In search of the right biaxial strain in the (100) plane: the in-plane stress of Al2Ru (Fddd)

At which biaxial strain in the (100) plane does the in-plane stress of Al2Ru (Fddd) reach -2.34 GPa, within 0.40 GPa? Calculations with LDA in GPAW 26.7.0 are used to answer this question. Within this study, a crystal can be computed at -1, -0.5, +0.5 and +1 % only.

At +0.5 %, the starting point, the calculation returns 2.03 GPa. It is well established that more stretching needs more tensile stress. As the current result was too high, the setting -0.5 % was the sensible next choice, and it returned -2.13 GPa. That is close enough to the target of -2.34 GPa, so the search stops after two runs.